Using PBE in VASP 6.6.1, we search for the biaxial strain in the (0001) plane at which the minimum direct gap of YScGaN3 (P3m1) equals 1.75 eV within 0.01 eV. Calculations can be run at -1.5, -0.75, 0, +0.75 and +1.5 % and at no other settings.

At 0 %, the first run gives 1.83 eV. Too high. One point gives no direction, so the second run is at +1.5 %, giving 1.89 eV. By a straight line through the last two points, the target lies near -2.00 %. At -1.5 %, the closest available, the result is 1.75 eV. This is within tolerance of the target, so the search ends.